A crystal with a set minimum direct gap among crystals of space group P3m1

Target: a minimum direct gap of 1.42 eV, within 0.10 eV. Candidates: 11 crystals of space group P3m1. Method: r2SCAN in VASP, one candidate per run.

For each candidate, the volume per atom from earlier calculations is as follows:

```
candidate    volume per atom (Å³)
CsMgBiH6                   19.909
MgZn2Se3                   23.841
Al3BN4                      9.341
MgZn2Te2Se                 28.053
Zr2HfPb3Se9                29.872
SiGe5                      22.307
La2YAlO6                   13.818
Y3Sc2AlN6                  12.511
Cd3HgSeS3                  26.470
BaAlSiH                    21.173
SnC                        16.754
```

The choice draws on earlier results for crystals of space group P3m1: there, a larger volume per atom usually comes with a smaller minimum direct gap.

1. The search starts with Al3BN4, which gives 4.90 eV.
2. Too high, so the search moves to a larger volume per atom and takes Cd3HgSeS3 (26.470 Å³), which yields 0.52 eV.
3. The last two results, joined by a straight line, place the target at a volume per atom of about 22.950 Å³. SiGe5, at 22.307 Å³, is nearest and gives 0.66 eV.
4. The value falls short of the target, which points to a smaller volume per atom. CsMgBiH6, with 19.909 Å³, gives 3.43 eV.
5. By a linear estimate from the last two results, the target lies near a volume per atom of 21.649 Å³. The closest candidate left is BaAlSiH (21.173 Å³), which yields 1.41 eV.

With this result, the crystal sought is found after five runs.